Among 10 crystals of space group Fm-3m, we searched for one with a bulk modulus of 168 GPa, within 7 GPa, calculating one candidate at a time with UPET 0.3.1 at the PET-MAD-S 1.6 level.

Table entries below give the volume per atom of each candidate as known from earlier calculations.

```
candidate   volume per atom (Å³)
Cs2CdPbF6                   20.0
Pt7Sn                       15.8
Ba2TaBiO6                   15.9
Y6Tl2SiC                    26.8
TaW3                        16.4
Ba2VGaO6                    12.3
Cs2CdHgCl6                  29.7
Ba2MgWS6                    23.1
Cs2HfI6                     44.7
Ba2MgWO6                    13.3
```

Among crystals of space group Fm-3m, a larger volume per atom has mostly gone with a lower bulk modulus in earlier results, and the choice of candidates is guided by this.

A first calculation for Ba2MgWS6 gives 66 GPa. The value lies below the target, and the next candidate, Ba2VGaO6, has a smaller volume per atom of 12.3 Å³. It yields 170 GPa. As this value agrees with 168 GPa within the tolerance, this is the crystal sought, and the search ends here.